This search looks for the biaxial strain in the (001) plane that brings the band gap of SrTi2PbO6 (P4/mmm) to 1.85 eV, with a tolerance of 0.01 eV, using PBEsol calculations run in CP2K 2026.2. The calculations are restricted to the following settings: 0, +0.75, +1.5 and +2.25 %.

A first calculation at +2.25 % gives a value of 1.80 eV.

With the first run at the extreme setting and its value too low, there is no room to move outward. The search proceeds with +0.75 % and obtains 1.88 eV.

Based on a linear estimate through the last two runs, the target should lie at about +1.31 %. At +1.5 %, the nearest available setting, the result is 1.85 eV.

This lies within the tolerance, which completes the search.

The table below lists all runs described above, in the order in which they were made.

| strain (%) | band gap (eV) |
|---|---|
| 2.25 | 1.80 |
| 0.75 | 1.88 |
| 1.5 | 1.85 |